A crystal with a set transverse speed of sound, sought among crystals that contain molybdenum

Among 11 crystals that contain molybdenum, we seek one with a transverse speed of sound of 2.41 km/s (within 0.09 km/s). Candidates are calculated singly, with PET-OMat-S in UPET, until one meets this. Earlier calculations give the mean nearest-neighbour distance for every candidate, as set out in the following table.

| candidate | structure | mean nearest-neighbour distance (Å) |
|---|---|---|
| Ti2CrAl12Mo | P4/mmm | 2.696 |
| Ta2Nb3Mo | P-3m1 | 2.825 |
| VMoN2 | Imm2 | 2.123 |
| PtIrWMo | Pmm2 | 2.747 |
| Co2WMoO8 | P2 | 1.902 |
| VNi4Mo | Pmmm | 2.516 |
| Zr2TiMoN4 | P3m1 | 2.234 |
| W3Mo5N8 | P-3m1 | 2.163 |
| VMoC | P3m1 | 2.056 |
| NiCuIrMo | Pmmm | 2.623 |
| HfTiV2Mo8 | Pmm2 | 2.737 |

The choice is guided by earlier results for crystals that contain molybdenum, in which those with a larger mean nearest-neighbour distance mostly have a lower transverse speed of sound. For the first candidate, Ta2Nb3Mo, the transverse speed of sound comes out at 1.45 km/s. Since the value falls short of the target, the next candidate should have a smaller mean nearest-neighbour distance. This is VNi4Mo, at 2.516 Å, which yields 3.20 km/s. The last two results, taken on a straight line, point to a mean nearest-neighbour distance of about 2.655 Å. We therefore take NiCuIrMo, whose mean nearest-neighbour distance of 2.623 Å is nearest, and obtain 2.37 km/s. This crystal meets the requirement, and the search is complete.